## Finding the share of Ta replaced by Mo that gives TaSiGe (I4mm) a chosen volume per atom

We want to find the share of Ta replaced by Mo at which TaSiGe (I4mm) has a volume per atom of 14.8 Å³, give or take 0.1 Å³. To find it, we run MACE-MPA-0 calculations in MACE. The available settings are limited to 0, 25, 50, 75 and 100 %.

The first run, at 75 %, gives 14.6 Å³.

That is too low, and a single run doesn't tell us which way to go, so a second run is made at 25 %. It gives 15.1 Å³.

A straight line through the last two runs reaches the target at about 55 %. The nearest setting available is 50 %, which gives 14.8 Å³.

This lies within the tolerance around the target of 14.8 Å³, and the search stops after three runs.

For reference, here are all of these runs again, in the order they were carried out.

```json
[
  {"share replaced (%)": 75, "volume per atom (Å³)": 14.6},
  {"share replaced (%)": 25, "volume per atom (Å³)": 15.1},
  {"share replaced (%)": 50, "volume per atom (Å³)": 14.8}
]
```